This search seeks the strain along [010] under uniaxial stress for which the volume per atom of W3MoSe6S2 (Pm) equals 20.068 Å³ within 0.030 Å³. All runs are PET-MAD-S 1.6+D3(BJ) calculations in UPET. Only the settings -1.5, 0, +1.5 and +3 % are available for calculation.

A first calculation at -1.5 % gives 19.869 Å³. The last result was too low. The relevant physical fact is that stretching a crystal usually gives it more volume. Accordingly, 0 % was chosen next. This run gave 20.049 Å³. This result matches the target of 20.068 Å³ within the tolerance. The search ends here, after two runs.